Lattice parameter b of AlCuIr (C2/m) as a function of pressure

Search over pressure for AlCuIr (C2/m). Goal: lattice parameter b = 4.231 Å within 0.003 Å. Runs: PBE, VASP 6.6.1. Runs are available only at 0, 2, 4 and 8 GPa.

Initial setting 2 GPa, result 4.244 Å. Because pressure usually shortens the lattice parameters, a value that is too high calls for a step toward 4 GPa. Run at 4 GPa: 4.230 Å. The result is close enough to 4.231 Å. Search ends. By interpolation, 4.231 Å falls at roughly 3.86 GPa.